Among 10 crystals that contain strontium, one with an effective hole mass of 0.861 mₑ, within 0.030 mₑ, is sought. Candidates are calculated one at a time with LDA in FLEUR MaX-R8.1. The crystal structures come from an earlier relaxation with r2SCAN. Earlier calculations give the minimum direct gap of each candidate:

\begin{tabular}{lrr}
\hline
candidate & structure & minimum direct gap (eV) \\
\hline
BaSrCu2S2F2 & P4mm & 1.47 \\
BaSrSn & half-Heusler & 0.30 \\
SrO & rock salt & 3.25 \\
SrHfAl2O6 & P4/mmm & 2.71 \\
SrTiAl2O6 & P4/mmm & 0.86 \\
SrPH & R3m & 1.58 \\
SrAg2S2 & P-3m1 & 0.59 \\
SrS & rock salt & 2.77 \\
SrAg2Te2 & P-3m1 & 0.63 \\
Sr2SiO4 & I4/mmm & 4.47 \\
\hline
\end{tabular}

Among crystals that contain strontium, a larger minimum direct gap mostly goes with a larger effective hole mass, according to earlier results. The search uses this. The first candidate is BaSrSn, with an effective hole mass of 0.472 mₑ. Too low. Moving to a larger minimum direct gap, the next candidate is BaSrCu2S2F2 (1.47 eV), which yields 0.851 mₑ. This crystal is the one looked for, found after two runs.